Search over biaxial strain in the (010) plane for a chosen in-plane stress of LaZn2 (Imma)

I search for the biaxial strain in the (010) plane that gives LaZn2 (Imma) an in-plane stress of 1.1 GPa (tolerance 0.1 GPa), calculating with PBEsol in SIESTA 5.4.2. Runs are possible at -1.5, -0.75, +0.75 and +1.5 % only, so I have to work with those points.

First run at −0.75 %: −0.8 GPa. The value so far is too low. Since more stretching needs more tensile stress, I moved to +1.5 %, which gives 1.1 GPa. That is inside the tolerance, and I need no further runs.